The question here is at which pressure the volume per atom of Zr2SiC (Pmmn) reaches 16.06 Å³, within 0.03 Å³. Calculations with PET-OMat-S in UPET are used to answer it. Runs are possible at 0, 1.5, 3 and 4.5 GPa and at no other setting.

Starting at 0 GPa, the calculation gives 16.25 Å³.

The value so far is too high. Since pressure lowers the volume per atom, the next run moves to 1.5 GPa, which gives 16.07 Å³. With this result inside the tolerance, the search for 16.06 Å³ is complete after two runs.